# The band gap of crystals of space group P-3m1 that contain antimony and the search for a specified value

This search examines 8 crystals of space group P-3m1 that contain antimony for a band gap of 1.4 eV, with a tolerance of 0.1 eV. Each candidate is calculated individually with HSE06, using VASP. Structural relaxation was carried out beforehand with a different method, r2SCAN.

Known values of the mean atomic mass are listed for each candidate in the table below.

```
candidate    mean atomic mass (u)
CaMg2Sb2                     66.4
BaHfSb2O8                    57.3
SrSn2Sb2                    113.7
SrCd2Sb2                    111.2
NaLi2LaSb2                   69.9
Ag3Bi2SbSe6                 111.4
BaMg2Sb2                     85.9
SrCa2Sb2                     82.3
```

Among crystals of space group P-3m1 that contain antimony, a higher mean atomic mass has in earlier results mostly gone with a smaller band gap, and the selection is guided accordingly.

Starting with BaHfSb2O8, one obtains a band gap of 4.3 eV. Since the result is too high, the search moves to a higher mean atomic mass. The candidate Ag3Bi2SbSe6, whose mean atomic mass is 111.4 u, gives 0.5 eV. This is too low, so a crystal with a lower mean atomic mass is taken next. The choice is BaMg2Sb2, with a mean atomic mass of 85.9 u, and it gives 1.4 eV. This crystal therefore meets the target of 1.4 eV, and the search concludes after three runs.